## Finding the share of Te replaced by Se at which HgTe (zinc blende) reaches a target volume per atom

The aim is to find the share of Te replaced by Se at which HgTe (zinc blende) has a volume per atom of 31.605 Å³, within 0.300 Å³. Each run is a PBEsol calculation in GPAW. Only the settings 0, 25, 50, 75 and 100 % are available for runs.

The search begins at 25 %, which gives 33.087 Å³. Since one run cannot show the direction, and the value is above the target, the next run is at 75 %. It yields 30.356 Å³. A linear estimate from the last two runs puts the target near 52 %. The next run is at 50 %, the closest setting available, and gives 31.710 Å³. This matches the target within tolerance. Three runs in total.

All runs described above are listed below in the order in which they were made.

```
share replaced (%)  volume per atom (Å³)
25                                33.087
75                                30.356
50                                31.710
```